# In4PN3 (Pmm2): finding the share of In replaced by Hg for a given lattice parameter a

Task: determine the share of In replaced by Hg for which the lattice parameter a of In4PN3 (Pmm2) equals 3.621 Å to within 0.004 Å, using r2SCAN calculations in VASP. The available settings are 0, 6.25, 12.5 and 25 %. Runs cannot be performed anywhere else.

Starting at 25 %, the calculation gives 3.585 Å. Since the first run was already at an end of the range and came out too low, all remaining settings lie on one side. 6.25 % is next and gives 3.630 Å. A straight line through the two latest results meets the target near 10.0 %, so the next run is at 12.5 %: 3.620 Å. This falls within the tolerance, which ends the search.